The question addressed here is at which thickness of a film with (110) faces the mean nearest-neighbour distance of PdPt2 (I4/mmm) comes to 2.7086 Å within 0.0005 Å. Calculations with PBEsol in the unnamed plane-wave code provide the answer. Runs can be carried out at 3.9, 5.9, 7.8 and 9.8 Å, and at no other setting.

The search begins at 3.9 Å, where the result is 2.6761 Å.
The value from the first run, made at the end of the available range, is too low. The search accordingly moves to the settings that remain on one side, beginning with 7.8 Å, which gives 2.7102 Å.
The target lies between the results at 3.9 Å and 7.8 Å, so the next run is made at 5.9 Å, between them. It gives 2.7089 Å.
The result therefore matches the target of 2.7086 Å within the tolerance, and no further runs are needed.